**Searching for a wanted formation energy across crystals that contain sulfur**

Our goal is a crystal with a formation energy of -0.31 eV/atom, within 0.04 eV/atom, chosen from 16 crystals that contain sulfur. The calculations use LDA in SIESTA, and we run them for one candidate at a time.

To guide the search, we can use the mean atomic mass, which is known for all candidates. Here it is:

| candidate | mean atomic mass (u) |
|---|---|
| Cd2SeS (Cm) | 84.0 |
| W2Mo2Te6SeS (Pm) | 119.7 |
| ZrHf2TiS8 (P2/m) | 62.7 |
| ZrSn2S6 (P-3m1) | 57.9 |
| NbSnSe2S2 (P2/m) | 72.3 |
| ZrReTeS3 (P3m1) | 83.5 |
| PbBi6S10 (R-3m) | 104.8 |
| Cd3TeS2 (P3m1) | 88.2 |
| Mg5Hg3SeS7 (P3m1) | 64.2 |
| CdZnS2 (R3m) | 60.5 |
| ReMoS4 (C2/m) | 68.4 |
| PtReS4 (P2/m) | 84.9 |
| WS2 (P6_3/mmc) | 82.7 |
| InCdSbS (R3m) | 95.3 |
| VW3S8 (Imm2) | 71.6 |
| Mg3Zn2S5 (I4/mmm) | 36.4 |

Earlier results for crystals that contain sulfur show that those with a higher mean atomic mass mostly have a higher formation energy as well. We can use this to guide our choice among the candidates.

We begin the search with Cd3TeS2. The result is -0.53 eV/atom. Too low, so next comes InCdSbS with a higher mean atomic mass of 95.3 u, giving -0.32 eV/atom. This matches the target of -0.31 eV/atom, so this crystal is the one we were looking for. The search took two runs.